### Among crystals that contain ruthenium, a crystal with the wanted formation energy

The task is to find, among 11 crystals that contain ruthenium, a crystal with a formation energy of −0.78 eV/atom within 0.05 eV/atom. We calculate one candidate after another with PBEsol, using VASP. For every candidate, the mean atomic mass is already known. The table shows these values.

| candidate | structure | mean atomic mass (u) |
|---|---|---|
| Hf2TiRuO8 | P2 | 52.83 |
| Al8CoNiRh2Ru4 | Cmmm | 58.97 |
| Li3PdRu3O8 | R-3m | 37.23 |
| Al3Cu3Ru4 | C2/m | 67.59 |
| CoRu | Cmcm | 80.00 |
| Co2PdRu2Si10 | R3m | 47.15 |
| CoRu | NiAs type | 80.00 |
| NiRuSn8 | I-4c2 | 110.94 |
| ZrNb2RuSi4 | Pm | 61.31 |
| Ir3RuSi3Ge | R3 | 104.33 |
| Al2NiRu | Heusler | 53.43 |

Earlier results for crystals that contain ruthenium show that those with a higher mean atomic mass mostly have a higher formation energy. I use this to guide the choice. The search opens with Hf2TiRuO8, which gives −2.80 eV/atom. With the result below the target, we turn to a higher mean atomic mass. The candidate NiRuSn8 has a mean atomic mass of 110.94 u and gives −0.15 eV/atom. The last two results suggest, by a straight line, a mean atomic mass of about 97.13 u for the target. Among the candidates left, Ir3RuSi3Ge (104.33 u) is nearest, and its result is −0.51 eV/atom. This is above the target, so we pick a crystal with a lower mean atomic mass next: CoRu (Cmcm), with a mean atomic mass of 80.00 u. It gives 0.12 eV/atom. The rule of thumb fails for CoRu (Cmcm), whose result lies further from the target. Clearly the mean atomic mass does not tell the whole story, and the search goes on. To bring the result down, we look for a crystal with a lower mean atomic mass. Al8CoNiRh2Ru4, at 58.97 u, gives −0.77 eV/atom. That is close enough to −0.78 eV/atom, and the search ends with this crystal.